The target is a band gap of 4.002 eV for CaO (rock salt). A deviation of up to 0.009 eV is acceptable. We change the biaxial strain in the (001) plane and calculate with r2SCAN in VASP. Keep in mind that only a few settings are available. They are 0, +1.2, +2.4 and +3.6 %.

First we try +2.4 %. We obtain 4.064 eV. The result is above the target. We do not yet know the direction to move. We try +3.6 % and get 4.007 eV. This value lies within the tolerance. The search ends after two runs.